Finding the share of Br replaced by I that gives Li4H8Br3ClO4 (Pm) a target formation energy

At which share of Br replaced by I does the formation energy of Li4H8Br3ClO4 (Pm) reach -1.314 eV/atom, within 0.005 eV/atom? Calculations with PBEsol in VASP answer this. Calculations are available only at the following settings: 0, 33.3, 66.7 and 100 %.

Starting at 100 %, the run gives -1.292 eV/atom. Starting at an extreme setting gave a value above the target. The remaining candidates therefore all lie on one side, and 33.3 % is tried next. The result is -1.349 eV/atom. The last two runs, joined by a straight line, point to about 74 %. The run at 66.7 %, the nearest setting, gives -1.317 eV/atom. The result is close enough to the target of -1.314 eV/atom, and the search stops here.